### GaBP2 (P3m1): matching a target ionisation energy through the thickness of a film with (11-20) faces

For GaBP2 (P3m1), we looked for the thickness of a film with (11-20) faces at which the ionisation energy was 5.5 eV, give or take 0.1 eV. We ran WC in SIESTA 5.4.2 at one setting after another. Before these calculations, the crystal structures had been relaxed with PBE. We restricted ourselves to 3.5, 5.3, 7.1 and 8.8 Å, because no calculations could be carried out at any other setting.

The first run, at 8.8 Å, gave 4.9 eV. We had started at one end of the range, and the result there was already too low. Because no setting lay further out on that side, the search could only continue in the other direction. The next run used 7.1 Å and returned 5.1 eV. The value moved toward the target but did not reach it. We went further to 5.3 Å, which gave 5.3 eV. The direction was right and the step too small. A run further on, at 3.5 Å, gave 5.5 eV. This met the target of 5.5 eV within the tolerance, so we stopped.